For LaSO (Cmce), the share of S replaced by Se was sought at which the density equalled 5.97 g/cm³ to within 0.04 g/cm³. The density was calculated with SevenNet-l3i5 using SevenNet. Only the settings 0, 25, 50, 75 and 100 % were accessible to the calculations.

At 50 %, the initial calculation yielded 5.73 g/cm³. The result fell short of the target. With only one run, the direction of change was not yet known, so a further run was made at 100 %, which gave 6.14 g/cm³.

The last two results, joined by a straight line, pointed to roughly 79 %. Since 75 % was the nearest available setting, the run was made there, giving 5.95 g/cm³. This value satisfied the tolerance set for the target, and the search finished after three runs in total.

Every run mentioned above appears in the following table, arranged in the order of execution.

| share replaced (%) | density (g/cm³) |
|---|---|
| 50 | 5.73 |
| 100 | 6.14 |
| 75 | 5.95 |